Finding the pressure at which MnCuO2 (P-1) reaches a target band gap

We sought the pressure at which the band gap of MnCuO2 (P-1) reaches 0.801 eV, within 0.007 eV, using PBE calculations in VASP 6.6.1. Runs can be carried out only at 0, 1.5, 3 and 4.5 GPa, with no intermediate settings.

The first run, at 1.5 GPa, gives 0.742 eV. With the value below the target and only one point available, we added a run at 0 GPa, which yields 0.797 eV. This agrees with the target of 0.801 eV within the tolerance, and the search therefore ends here.